We want the volume per atom of Si3N4 (P6_3/m) to come to 10.277 Å³, give or take 0.010 Å³, by changing the strain along [0001] under uniaxial stress. Each run is a calculation with SG4 in VASP 6.6.1. Only the following settings are available for runs: -2, -1, 0, +1 and +2 %.

The first run, at 0 %, gives 10.408 Å³.

At this stage the value is too high. Physics helps with the next step: stretching a crystal usually gives it more volume. We therefore choose −2 %, which gives 10.277 Å³.

That is within the tolerance, and the search is complete.